To find the biaxial strain in the (0001) plane at which AuPd (R-3m) has a volume per atom of 15.986 Å³ (within 0.010 Å³), calculations were run with EAM using LAMMPS. Within this data set, results can only be looked up at -1, -0.5, 0, +0.5 and +1 %.

At 0 %, the first calculation gives 15.844 Å³.

The current value is too low, and stretching a crystal usually gives it more volume. The search therefore moves to +0.5 %, which gives 15.911 Å³.

From a straight line through the last two points, the target lies at about +1.06 %. The run at +1 %, which is closest to that, gives 15.980 Å³.

That meets the target: at +1 %, the result is 15.980 Å³. The search took three runs.